Which of 13 crystals of 5 elements has a shear modulus of 17 GPa, to within 2 GPa? The shear modulus is calculated with SevenNet-l3i5+D3(BJ) in SevenNet, one candidate at a time.

The table below gives the formation energy of each candidate, taken from earlier calculations.

```
candidate             formation energy (eV/atom)
AlGa2InSbAs3 (Cm)                         −0.216
Sr2Ca2BiSbO (I4mm)                        −1.672
KLiTaNbO6 (R3)                            −2.567
Cs2CdSeSO6 (R3m)                          −1.472
Mg3Ti2ZnSi2O12 (P1)                       −2.741
Mg3ZnSi2Sn2O12 (P1)                       −2.287
Hg3BiSbS2Cl8 (Cm)                         −0.806
Mg3Zn2CdSe3S3 (P31m)                      −1.045
ZrHfSiGeO8 (I-4m2)                        −2.904
Y4NbBi2SbO14 (C2/m)                       −2.606
LaYScAlO6 (R3)                            −3.363
Al4In4Sb4As3P (R3m)                       −0.173
Al2GaInSbAs3 (Cm)                         −0.238
```

We are guided by earlier results for crystals of 5 elements: within this group, a higher formation energy mostly goes with a lower shear modulus.

We begin with Hg3BiSbS2Cl8, and its shear modulus is found to be 9 GPa. The target has not been reached, and so the next choice is Mg3Zn2CdSe3S3, with a lower formation energy (−1.045 eV/atom). This gives 16 GPa. This crystal is therefore the one we wanted, found after two runs.